Which of the crystals that contain zirconium has the maximum zone-centre phonon frequency without LO shift we want?

The question is which of 10 crystals that contain zirconium has a maximum zone-centre phonon frequency without LO shift of 301.6 cm⁻¹, to within 20.0 cm⁻¹. To answer it, we calculate the maximum zone-centre phonon frequency without LO shift candidate by candidate, using MACE-MPA-0 in MACE.

Earlier calculations give us the mean nearest-neighbour distance of every candidate, listed here:

| candidate | mean nearest-neighbour distance (Å) |
|---|---|
| Zr4HfO10 (I4/m) | 2.2152 |
| Ba2ZrSnSe6 (P4/mmm) | 2.8540 |
| Zr2HfN3 (I4/mmm) | 2.2586 |
| Zr2Hf3O10 (I4/mmm) | 2.2059 |
| BaSc2ZrO6 (P2_1/c) | 2.0632 |
| ZrTa2GeO8 (P-4m2) | 2.0693 |
| ZrNbGe2S8 (Immm) | 2.4065 |
| Zr2AlAgO6 (P4/mmm) | 2.1979 |
| Zr2AuPO6 (P4/mmm) | 2.2058 |
| Zr2Hf2NbO10 (R-3m) | 2.1829 |

We can use a trend seen in earlier results for crystals that contain zirconium. Those with a larger mean nearest-neighbour distance mostly have a lower maximum zone-centre phonon frequency without LO shift, which tells us where to look.

We start with Zr2Hf3O10. Its maximum zone-centre phonon frequency without LO shift comes out as 691.5 cm⁻¹.

We are above the target, which points to a larger mean nearest-neighbour distance. The next candidate is Ba2ZrSnSe6, with a mean nearest-neighbour distance of 2.8540 Å, and it gives 183.3 cm⁻¹.

Too low. So we look for a smaller mean nearest-neighbour distance and choose ZrNbGe2S8, at 2.4065 Å. Its result is 340.8 cm⁻¹.

This search ends without finding the crystal we wanted. According to the results so far and the rule we used to choose candidates, its mean nearest-neighbour distance should lie between 2.4065 Å and 2.8540 Å. None of the untried candidates has a mean nearest-neighbour distance in that range. Over all three runs, the closest result was the one for ZrNbGe2S8, at 340.8 cm⁻¹.